Here the question is which of 10 crystals of space group P4/mmm has a transverse speed of sound of 3.4 km/s, within 0.1 km/s. To answer it, I calculate the transverse speed of sound with PBEsol in the unnamed plane-wave code, one crystal at a time.

For every candidate I already know the mean atomic mass, as the following table shows.

```
candidate  mean atomic mass (u)
Sc2InN3                   41.13
VAu3                     160.46
NiPdSn4                  106.66
Y2ZnPt                   109.57
BaGe2PbO6                 58.58
NaLaPb2O6                 67.23
Pt4SiGe                  146.84
Sc2GaAg                   66.88
Hf2TaNbC4                 84.86
MgZr2P3Cl                 47.88
```

Earlier results on crystals of space group P4/mmm link a higher mean atomic mass to a lower transverse speed of sound in most cases, and I rely on that when picking candidates.

1. I begin the search with BaGe2PbO6 and obtain a transverse speed of sound of 3.7 km/s.
2. The result lies above the target. Next I take NaLaPb2O6, with a higher mean atomic mass of 67.23 u, and obtain 2.5 km/s.
3. From the last two results, a straight line suggests a mean atomic mass near 60.74 u. I take Sc2GaAg, the nearest of those left at 66.88 u, and obtain 2.6 km/s.

After three runs, I end the search here. Going by the results so far and the rule I used to choose candidates, the crystal I am looking for should have a mean atomic mass between 58.58 u and 66.88 u. None of the crystals I have not yet tried falls in that range. The closest I came was BaGe2PbO6, with 3.7 km/s.